Calculations with PBEsol in ABINIT are used to find out at which pressure the mean nearest-neighbour distance of Al2Au (antifluorite) equals 2.527 Å, to within 0.005 Å. The set of settings for which runs can be carried out is fixed to 0, 4, 8, 12 and 16 GPa.

Starting at 0 GPa, the calculation returns 2.601 Å. So far the value is too high. It is known that pressure usually brings the atoms closer together, and this points to 8 GPa as the next setting. The run there returns 2.550 Å. From the last two runs, a linear estimate puts the target at about 11.6 GPa. The run is made at 12 GPa, the nearest available setting, and gives 2.528 Å. This result is within the tolerance, so the search ends here.

The table below lists every run described above, in the order in which it was made.

| pressure (GPa) | mean nearest-neighbour distance (Å) |
|---|---|
| 0 | 2.601 |
| 8 | 2.550 |
| 12 | 2.528 |